Which of 10 crystals that contain phosphorus has a minimum direct gap of 2.13 eV, within 0.05 eV? Candidates were calculated one after another with LDA in SIESTA. The crystal structures used here had previously been relaxed with PBEsol.

For every candidate, the mean atomic mass is available beforehand, as listed below.

```
candidate   structure  mean atomic mass (u)
Ga5SbAs2P2         Cm                 68.22
Al2B3PN4           Cm                 17.34
AlGaP2Se8          C2                 65.87
AlGaP2O8           C2                 23.89
AlGaP2S8           C2                 34.59
AlInAsP          Pmm2                 61.92
Ga4InP5           R3m                 54.86
NaLi5P2          P3m1                 14.95
Al2AsP            R3m                 39.96
Ga2AsP          P-4m2                 61.34
```

Guided by earlier results for crystals that contain phosphorus, candidates were chosen on the basis that a higher mean atomic mass mostly goes with a smaller minimum direct gap among them.

Starting with AlGaP2O8, we obtain a minimum direct gap of 4.93 eV.

Next, Ga5SbAs2P2 was chosen for its higher mean atomic mass of 68.22 u, since the previous value was too high. It yields 0.41 eV.

Following the linear estimate of about 51.35 u for the mean atomic mass, the next candidate was Ga4InP5 (54.86 u), which yields 1.07 eV.

From the last two results, a straight line meets the target at a mean atomic mass of roughly 33.40 u. Among those left, AlGaP2S8 is nearest with 34.59 u, and its result is 2.10 eV.

With this result within the tolerance, the crystal meets the target of 2.13 eV, and no further candidates were examined.